# Setting the density of Zn2SeS (Pmn2_1): a search over biaxial strain in the (010) plane

Calculations with PET-OMAD-S in UPET determine the biaxial strain in the (010) plane at which Zn2SeS (Pmn2_1) has a density of 4.811 g/cm³, to within 0.009 g/cm³. Runs are available only at -0.8, 0, +0.8 and +1.6 %.

The search begins at 0 %, with a result of 4.839 g/cm³.

Stretching a crystal usually lowers its density. With the value too high, the next run uses +0.8 % and gives 4.794 g/cm³.

Result: no suitable setting. The target, 4.811 g/cm³, is bracketed by 0 % and +0.8 %, which are adjacent among the available settings. Neither is within tolerance. The nearest value, 4.794 g/cm³, comes from +0.8 %. Interpolating linearly gives about +0.50 %.